This section determines the pressure at which the lattice parameter c of AlGa2P3 (Cm) equals 9.17 Å to within 0.01 Å, using r2SCAN calculations in VASP. The available runs are restricted to 0, 1, 2, 3 and 4 GPa, and no intermediate settings can be computed.

At 0 GPa, the first calculation yields 9.20 Å. The current value is too high. It is known that pressure usually shortens the lattice parameters. The search therefore moves to 2 GPa, which yields 9.14 Å.

A straight line through the last two runs reaches the target at about 1.0 GPa. The nearest available setting, 1 GPa, gives 9.17 Å. With this result inside the tolerance, the search ends.

All runs discussed in this section are summarised in the table below, in the order of execution.

```
pressure (GPa)  c (Å)
0                9.20
2                9.14
1                9.17
```